### The volume per atom of HfGa2Co2 (I4/mmm) and the strain along [001] under uniaxial stress needed to reach a given value

We now ask at which strain along [001] under uniaxial stress the volume per atom of HfGa2Co2 (I4/mmm) reaches 14.12 Å³, to within 0.01 Å³, and we answer this with calculations using PBEsol in VASP. In answering this, we are restricted to the settings at which a run can be made, namely -1, 0, +1 and +2 %.

Our first run is made at 0 % and returns 14.15 Å³. We know that stretching a crystal usually gives it more volume. With the current value too high, this points us toward -1 %, and the run there gives 14.12 Å³. The result therefore lies close enough to the target of 14.12 Å³, and we stop after two runs.